Among 11 crystals that contain lead, we look for one with a minimum direct gap of 2.4 eV, within 0.1 eV. The minimum direct gap is calculated for one candidate at a time with LDA in FLEUR. These calculations start from structures that had already been relaxed, using PBEsol rather than the method applied here.

To guide the choice, the table below gives the mean atomic mass of each candidate, which is known in advance.

| candidate | structure | mean atomic mass (u) |
|---|---|---|
| CsPbI3 | cubic perovskite | 144 |
| TiSnPb2O6 | Fm-3m | 68 |
| CdPbSe2 | P-4m2 | 119 |
| BaSn2PbO6 | P4/mmm | 68 |
| Cd2PbSeS2 | P3m1 | 96 |
| ZrAl2PbO6 | P4/mmm | 45 |
| Cs2SnPbI6 | P4/mmm | 135 |
| TlPbBr3 | cubic perovskite | 130 |
| PbBr2 | Pnma | 122 |
| BaHf2PbO6 | P4/mmm | 80 |
| HfPbO3 | cubic perovskite | 87 |

For crystals that contain lead, earlier results suggest a useful rule: where the mean atomic mass is higher, the minimum direct gap is mostly smaller. This helps decide which candidate to try. The first candidate is Cd2PbSeS2, whose minimum direct gap comes out at 1.2 eV. To bring the value up toward the target, we take ZrAl2PbO6, with a lower mean atomic mass of 45 u. Its result is 2.6 eV. The result is above the target. Turning to a crystal with a higher mean atomic mass, we pick TiSnPb2O6 (68 u) and get 2.6 eV. To bring the value down toward the target, we take BaHf2PbO6, with a higher mean atomic mass of 80 u. Its result is 3.5 eV. Against expectation, the result for BaHf2PbO6 is further from the target than before. The mean atomic mass is only part of the story, and the search proceeds. To bring the value down toward the target, we take HfPbO3, with a higher mean atomic mass of 87 u. Its result is 2.4 eV. The target of 2.4 eV has now been reached closely enough, and this crystal ends the search after five runs.